Finding a target band gap among crystals of three elements

Among 12 crystals of three elements, the search looks for one with a band gap of 0.479 eV (within 0.100 eV). Each candidate is calculated separately with WC in GPAW. The crystal structures had been relaxed with HSE06 before these calculations were made.

Below, the candidates are listed with their mean atomic mass, which did not need to be calculated for the search.

```
candidate  structure  mean atomic mass (u)
YCuO2       P6_3/mmc                 46.11
Cd6SeS5        P-62m                 76.14
SrHfO3        I4/mcm                 62.82
HfGeO4      I4_1/amd                 52.52
ZrSiSe4     I4_1/amd                 72.53
AlInAs2         P3m1                 72.91
AlBiO3           R3c                 56.79
InAgO2      P6_3/mmc                 63.67
Mg6SeS5        P-62m                 32.09
Pb2SeS          R-3m                131.36
SrZrO3        I4/mcm                 45.37
BaTiO3           R3m                 46.64
```

Among crystals of three elements, earlier results suggest that the band gap mostly falls as the mean atomic mass rises. The search uses this to choose the next candidate.

The search begins with BaTiO3, which gives 2.508 eV. Too high, so the next choice is Cd6SeS5, whose mean atomic mass is higher (76.14 u). The result is 0.330 eV. By a linear estimate from the last two results, the target corresponds to a mean atomic mass near 74.12 u. The closest remaining candidate is AlInAs2 (72.91 u), which yields 0.480 eV. The search stops here, since this crystal is the one that was looked for.